**Crystals of two elements: screening by longitudinal speed of sound**

Goal: which of 8 crystals of two elements has a longitudinal speed of sound of 6.19 km/s, within 0.10 km/s? Longitudinal speed of sound calculated one candidate at a time, with rSCAN in GPAW.

The table lists the mean nearest-neighbour distance for each candidate. These values come from earlier calculations.

```
candidate           mean nearest-neighbour distance (Å)
BaTe (rock salt)                                 3.5380
AlAs (zinc blende)                               2.4589
AlN (rock salt)                                  2.0193
TlCl (rock salt)                                 3.2042
GaP (R-3m)                                       2.2966
PbSe (rock salt)                                 3.0875
CuCl (zinc blende)                               2.3198
BaCl2 (fluorite)                                 3.1819
```

Among crystals of two elements, earlier results link a larger mean nearest-neighbour distance to a lower longitudinal speed of sound in most cases. The choice follows this.

AlAs first. Result: 6.07 km/s. Too low a result points to a smaller mean nearest-neighbour distance, and CuCl, at 2.3198 Å, is calculated next, yielding 4.04 km/s. CuCl moved away from the target, against the rule of thumb. So mean nearest-neighbour distance is not all that counts. Search continues. Under target, so smaller mean nearest-neighbour distance next. Candidate AlN, mean nearest-neighbour distance 2.0193 Å. Result: 12.05 km/s. Linear estimate: mean nearest-neighbour distance near 2.2391 Å. Nearest remaining candidate is GaP, at 2.2966 Å. Got 6.24 km/s. This is the one. We stop here.